A search is made among 15 crystals that contain lithium for an effective electron mass of 0.62 mₑ, within 0.02 mₑ. One candidate at a time is calculated, with PBEsol in Quantum ESPRESSO 7.5.

The candidates and their band gap, taken from earlier calculations:

```
candidate,band gap (eV)
Li2ZrN2 (P-3m1),1.7
SrLiZrNbO6 (F-43m),2.4
CsLi3F4 (Pm-3m),3.3
Li2H2SeO5 (P2_1),4.2
Li4I2O (I4/mmm),4.2
CsLiSnN2 (P-4m2),0.6
Li2CuCl3 (P-3m1),2.4
Li4ScNbN4 (P2/m),0.9
Cs2LiAlH6 (Fm-3m),2.1
K5LiSe3 (P-62m),1.4
Li8TiSnO8 (Amm2),3.4
LiLa4AuO8 (Cmmm),1.8
CaLiH3 (cubic perovskite),1.1
CaLiP (P-62m),1.3
Li6NCl3 (P-3m1),2.1
```

Earlier results for crystals that contain lithium show that those with a larger band gap mostly have a larger effective electron mass. This was used to guide the choice.

First candidate: Li4I2O. Result: 0.65 mₑ. The result is too high, so a crystal with a smaller band gap is taken next: Li8TiSnO8, with 3.4 eV. It gives 0.74 mₑ. Against the rule of thumb, Li8TiSnO8 moved the result away from the target. Clearly the band gap is not the only factor, and the search goes on. To bring the result down, CsLi3F4 is calculated next, with a smaller band gap of 3.3 eV. It gives 0.62 mₑ. This crystal matches the target, so the search is stopped. Total: three runs.